The question for InGaZnO4 (R3m) is at which biaxial strain in the (0001) plane its density reaches 6.34 g/cm³, within 0.01 g/cm³. I am answering it with PET-MAD-S 1.6 calculations in UPET. My runs are restricted to -1, 0, +1 and +2 %.

My first calculation was at 0 %. The result is 6.40 g/cm³. The value so far was too high. Since stretching a crystal usually lowers its density, I moved to +2 %, on the side this points to, and obtained 6.27 g/cm³. From a straight line through the two most recent points, the target should be near +0.9 %. Running at +1 %, the closest available setting, gives 6.34 g/cm³. Since this is within the tolerance, no further runs were needed.